Target: a density of 10.191 g/cm³, with a tolerance of 0.400 g/cm³, from a pool of 12 crystals of two elements. We calculate candidates one by one with PET-OMat-S in UPET. We already have the mean atomic mass of each candidate, shown below.

| candidate | structure | mean atomic mass (u) |
|---|---|---|
| LaMg2 | I4_1/amd | 62.51 |
| Pd3P | I-4 | 87.56 |
| NiCu3 | Cu3Au type | 62.33 |
| ZrHf | CsCl type | 134.86 |
| Bi3N5 | Imm2 | 87.12 |
| ZrGe | NiAs type | 81.93 |
| LiMg2 | P-62m | 18.52 |
| CuPt | C2 | 129.31 |
| TiGe2 | Immm | 64.38 |
| PtRu7 | Fmm2 | 112.82 |
| NiS | R3m | 45.38 |
| Al3Co | P6_3/mmc | 34.97 |

Among crystals of two elements, a higher mean atomic mass has mostly gone with a higher density in earlier results. That guides which candidate we try.

We start with ZrGe: 6.306 g/cm³.

Below the target, so a higher mean atomic mass is next: PtRu7 with 112.82 u. Result: 13.422 g/cm³.

The linear estimate from the last two results is a mean atomic mass of about 98.79 u. Of those left, Pd3P is nearest at 87.56 u: 9.972 g/cm³.

This is the crystal we were after, found after three runs.